### Finding the share of Rb replaced by K that gives RbH (rock salt) a chosen lattice parameter a

We ask at which share of Rb replaced by K the lattice parameter a of RbH (rock salt) reaches 5.857 Å within 0.020 Å, and answer this with PBEsol calculations in VASP 6.6.1. We compute this quantity only at 0, 25, 50, 75 and 100 %.

A first calculation at 50 % gives 5.780 Å. Being too low, this result needs a second run to indicate the direction. At 0 %, we obtain 5.927 Å. The straight line through the two most recent points crosses the target at roughly 24 %. Running at 25 %, as close as the settings allow, gives 5.857 Å. This run satisfies the tolerance and completes the search.